### Finding the pressure at which Al3Co2CuW2 (Pmmm) reached a chosen density

The task was to find the pressure that brought the density of Al3Co2CuW2 (Pmmm) to 9.7 g/cm³, within 0.1 g/cm³. Each run was a PBE calculation done in Quantum ESPRESSO 7.5. We restricted ourselves to 0, 4, 8 and 12 GPa, because no calculations could be carried out at any other setting.

Our first run was at 12 GPa. It gave 10.3 g/cm³. At this point the value was too high. We knew that pressure raises the density, so we chose 4 GPa as the next setting, on the side that this pointed to. It gave 9.9 g/cm³. Using a linear estimate from the last two runs, we expected the target at about 0.0 GPa. The run at 0 GPa, the nearest available setting, gave 9.7 g/cm³. Since this was close enough to the target of 9.7 g/cm³, no further runs were needed.